Using PET-OMAD-S in UPET, the Debye temperature was calculated for one candidate at a time, to find which of 17 crystals with the fcc structure reaches 340.52 K, within 20.00 K.

Below, each candidate is listed with its mean nearest-neighbour distance as found in earlier calculations.

| candidate | mean nearest-neighbour distance (Å) |
|---|---|
| Be | 2.2376 |
| Ag | 2.8635 |
| Au | 2.8827 |
| Y | 3.5179 |
| Mg | 3.1703 |
| Ru | 2.6642 |
| Sr | 4.1889 |
| Pb | 3.4899 |
| Rh | 2.6713 |
| Ca | 3.8546 |
| Hf | 3.1279 |
| Pt | 2.7681 |
| Mn | 2.4475 |
| Tc | 2.7104 |
| Al | 2.8390 |
| Sc | 3.2179 |
| Cu | 2.5202 |

Earlier data on crystals with the fcc structure point the way here. Those with a larger mean nearest-neighbour distance mostly show a lower Debye temperature. The first candidate is Al, whose Debye temperature comes out at 482.35 K. That is too high, so a crystal with a larger mean nearest-neighbour distance comes next: Mg, with a mean nearest-neighbour distance of 3.1703 Å. It gives 359.73 K. That settles it. This crystal is the one looked for, after two runs in total.